## Finding a wanted transverse speed of sound among crystals of space group Cmmm that contain tungsten

In this section I look among 8 crystals of space group Cmmm that contain tungsten for one whose transverse speed of sound is 1.97 km/s, to within 0.08 km/s. Each candidate was calculated in turn with PET-MAD-S 1.6, using UPET 0.3.1. The following table summarises the mean nearest-neighbour distance of each candidate, taken from calculations carried out earlier.

| candidate | mean nearest-neighbour distance (Å) |
|---|---|
| NbW | 2.7870 |
| Nb2WMo | 2.7870 |
| TaW | 2.7959 |
| WMo | 2.7393 |
| WMoSi4 | 2.5784 |
| TaWMo4 | 2.7280 |
| W3S7O2 | 2.1939 |
| TiAl6W | 2.6804 |

In earlier results for crystals of space group Cmmm that contain tungsten, the mean nearest-neighbour distance and the transverse speed of sound have mostly moved in opposite directions, a larger mean nearest-neighbour distance going with a lower transverse speed of sound. I follow this trend in picking the next candidate.

1. The search starts with TaWMo4. Its transverse speed of sound is 2.75 km/s.
2. The result is above the target. Moving to a larger mean nearest-neighbour distance, I took TaW, at 2.7959 Å, which gives 1.98 km/s.

This is the crystal I was looking for, so the search ends here, after two runs.